A target density of 2.964 g/cm³, with a tolerance of 0.008 g/cm³, is set for MgAl2C2 (P-3m1). The required pressure is located by calculations with PBE in CP2K 2026.2. No settings other than 0, 2, 4 and 8 GPa can be used for runs.

A first run is made at 4 GPa and gives 3.007 g/cm³. The value obtained so far is too high. Since pressure raises the density, 2 GPa was run next, and 2.964 g/cm³ was obtained. The result is close enough to 2.964 g/cm³, so the search is ended. In total, two runs were made.